### Crystals of two elements: locating a target density

Calculations with vdW-DF in SIESTA 5.4.2, done one candidate at a time, are used to find which of 11 crystals of two elements has a density of 5.74 g/cm³ within 0.20 g/cm³. Below, the candidates appear with their mean atomic mass, which is known in advance.

| candidate | mean atomic mass (u) |
|---|---|
| Ta2Se5 (Cmmm) | 108 |
| Si3N4 (P6_3/m) | 20 |
| Al2O3 (R3m) | 20 |
| TaN (WC type) | 97 |
| FeSe (rock salt) | 67 |
| ScN (rock salt) | 29 |
| MgZn2 (cubic Laves) | 52 |
| AlCu (R-3m) | 45 |
| LaAu (Cmcm) | 168 |
| Ta2S5 (Cmmm) | 75 |
| TiO2 (Pbcn) | 27 |

Within crystals of two elements, earlier results link a higher mean atomic mass to a higher density in most cases, which guides the choice of candidates.

1. TaN comes first. Its density is 14.45 g/cm³.
2. Too high a value calls for a lower mean atomic mass. The candidate Si3N4, with 20 u, is calculated next and gives 3.06 g/cm³.
3. The last two points, taken on a straight line, suggest a mean atomic mass of about 38 u. The best remaining match is AlCu, with 45 u, and its result is 5.16 g/cm³.
4. Linear estimate: a mean atomic mass near 52 u. The closest remaining candidate is MgZn2, at 52 u, with a result of 5.07 g/cm³.
5. The rule of thumb fails for MgZn2, whose result moved away from the target. The search continues with this in mind, as mean atomic mass is not all that matters. With the result too low, FeSe is chosen for its higher mean atomic mass of 67 u. It returns 5.86 g/cm³.

That value meets the target of 5.74 g/cm³, so this crystal is the one looked for.